This section finds the biaxial strain in the (001) plane at which the mean nearest-neighbour distance of NaLiTi2O4 (C2/m) comes to 2.092 Å, within 0.001 Å, using calculations with MACE-MPA-0 in MACE. Calculations are available only at -1, 0, +1 and +2 %.

The first run, at +2 %, gives 2.099 Å.
The value found up to this point is too high. Stretching a crystal usually moves its atoms apart, so the search moves to +1 %, where the result is 2.096 Å.
By a linear estimate from the last two runs, the target lies at about −0.3 %. The closest setting that can be used is 0 %, and it gives 2.091 Å.
Since the value is now within the tolerance, no further runs are needed. The search took three runs in all.